The task is to find, among 10 crystals of space group P-43m, a crystal with a transverse speed of sound of 1.2 km/s, within 0.1 km/s. We calculate the transverse speed of sound for one candidate after another, with PBEsol in VASP. The table below summarizes the volume per atom of each candidate, taken from earlier calculations.

```
candidate    volume per atom (Å³)
Cd4TeSe3                   29.681
Cu3AgBr4                   23.436
Ga4AsN3                    13.818
B4P3N                      10.028
Tl4SnS4                    28.545
CuAg3Br4                   26.931
Mg3Ag2Se4                  24.798
Nb4Co4SnPb3                17.604
Al4P3N                     17.366
Ga4P3N                     17.608
```

The choice is guided by what earlier results show for crystals of space group P-43m. Within this group, a larger volume per atom mostly comes with a lower transverse speed of sound. We begin with Ga4AsN3, which gives 3.5 km/s. That lies above the target, so we look for a larger volume per atom. The choice is Cu3AgBr4, whose volume per atom is 23.436 Å³, and the result is 1.2 km/s. This crystal is the one we were looking for, so the search ends here.